# Volume per atom of Zn5Hg2TeS6 (R3m) as a function of biaxial strain in the (0001) plane

This entry tracks a search over biaxial strain in the (0001) plane for Zn5Hg2TeS6 (R3m). The target is a volume per atom of 22.0 Å³ within 0.1 Å³, and each run uses LDA in SIESTA. Only -2, -1, 0, +1 and +2 % are available as settings for the runs.

A first run is made at -2 % and gives 21.2 Å³.

With the value too low and the fact that stretching a crystal usually gives it more volume, 0 % is the next setting to run. It yields 21.7 Å³.

A straight line through the last two runs reaches the target near +1.2 %. The nearest available setting is +1 %, which gives 22.0 Å³.

That is within tolerance, so the search stops here.